Calculations with r2SCAN+rVV10 in VASP 6.6.1 serve to find the biaxial strain in the (010) plane at which the minimum direct gap of TiWO5 (Pmn2_1) equals 1.560 eV within 0.020 eV. Structural relaxation had been carried out separately, with PBEsol. No settings other than -1, -0.5, 0, +0.5 and +1 % were accessible to the calculations.

The first run, at 0 %, gives 1.720 eV. Since the value is too high and one run leaves the direction open, the next run is at −1 %, giving 1.903 eV. A straight line through the last two runs reaches the target at about +0.87 %. The nearest available setting, +1 %, gives 1.563 eV. This is close enough to the target, and three runs suffice.